Which of these 12 point defects in crystals that contain silicon has a substitution energy of 1.696 eV, to within 0.300 eV? We work through them one at a time with r2SCAN+D3(BJ)-ATM in the unnamed code. The following table collects the change in volume per atom of the candidates from earlier calculations.

\begin{tabular}{lrrr}
\hline
candidate & crystal structure & defect & change in volume (\%) \\
\hline
Si3Ge2C & Cm & Al-doped, cell of 36 atoms & 0.18 \\
ZnCu2SiSe4 & I-4 & Ga-doped, cell of 32 atoms & 1.41 \\
ZnCu2SiS4 & Pmn2\_1 & Ga-doped, cell of 32 atoms & 1.02 \\
Si2N2O & Cmc2\_1 & H-doped, cell of 60 atoms & 0.77 \\
SrSiO3 & cubic perovskite & Sn-doped, cell of 40 atoms & 4.44 \\
MgSiO3 & Cmcm & In-doped, cell of 60 atoms & 3.54 \\
MgSiP2 & I-42d & Be-doped, cell of 40 atoms & -1.94 \\
WSi2 & P6\_222 & Ge-doped, cell of 27 atoms & 0.69 \\
MgCu2SiS4 & Pmn2\_1 & In-doped, cell of 32 atoms & 2.84 \\
CdSiAs2 & I-42d & Au-doped, cell of 40 atoms & -0.63 \\
WMo2Si6 & C222 & P-doped, cell of 36 atoms & 0.07 \\
SiO2 & P4\_2/mnm & As-doped, cell of 24 atoms & 4.60 \\
\hline
\end{tabular}

Among point defects in crystals that contain silicon, a larger change in volume per atom mostly goes with a higher substitution energy, according to earlier results. This tells us where to look first. We start with In-doped MgSiO3, which gives 6.736 eV. To bring the value down we choose a smaller change in volume per atom: P-doped WMo2Si6 has 0.07 % and gives 1.233 eV. A linear estimate from the last two results points to a change in volume per atom of about 0.36 %. The closest remaining candidate is Al-doped Si3Ge2C, at 0.18 %. It gives -0.196 eV. With Al-doped Si3Ge2C we went further from the target instead of closer. The change in volume per atom clearly does not decide everything, but we continue. To bring the value up we choose a larger change in volume per atom: Ga-doped ZnCu2SiSe4 has 1.41 % and gives 1.586 eV. This is within the tolerance, so the search ends with this crystal after four runs.